At which biaxial strain in the (001) plane does the mean nearest-neighbour distance of GaAuSeS (Cm) come to 2.3775 Å, within 0.0010 Å? Calculations with r2SCAN+D3(BJ) in VASP 6.6.1 answer the question. For this question, the data set offers runs at -1, -0.5, 0, +0.5 and +1 % and nowhere else.

A first run at 0 % returns 2.3827 Å.

So far the result is too high. Because stretching a crystal usually moves its atoms apart, the next run uses −0.5 % and obtains 2.3772 Å. With this result inside the tolerance, the search is complete.